RuP2 (Pnnm): finding the strain along [100] under uniaxial stress that gives a chosen volume per atom

The task is to find the strain along [100] under uniaxial stress that gives RuP2 (Pnnm) a volume per atom of 14.34 Å³, to within 0.01 Å³. The volume per atom is calculated with LDA in VASP 6.6.1. Only the settings 0, +1, +2 and +3 % can be computed.

Starting at 0 %, we obtain 14.15 Å³. The current value is too low. Since stretching a crystal usually gives it more volume, the setting should move accordingly. The next run uses +2 %. Its value is 14.27 Å³. A straight line through the last two runs reaches the target at about +3.2 %. The nearest available setting is +3 %, and it gives 14.34 Å³. This meets the target of 14.34 Å³ within the tolerance. The search stops after three runs.